## Locating the biaxial strain in the (001) plane that yields the required mean nearest-neighbour distance in Al8Se5S3 (Pm)

The mean nearest-neighbour distance of Al8Se5S3 (Pm) is calculated at several values of biaxial strain in the (001) plane with PBE+D3(BJ) in VASP 6.6.1, until it reaches 2.382 Å to within 0.001 Å. Runs can be carried out at 0, +0.8, +1.6 and +2.4 %, and nowhere in between.

Starting at 0 %, the result is 2.374 Å. At this stage the result is too low. It is known that stretching a crystal usually moves its atoms apart, so the search moved to +1.6 %, which gave 2.390 Å. The last two runs, joined by a straight line, reach the target at approximately +0.80 %. The next run is therefore at +0.8 %, which gives 2.382 Å. This meets the target within the tolerance, so the search is complete after three runs.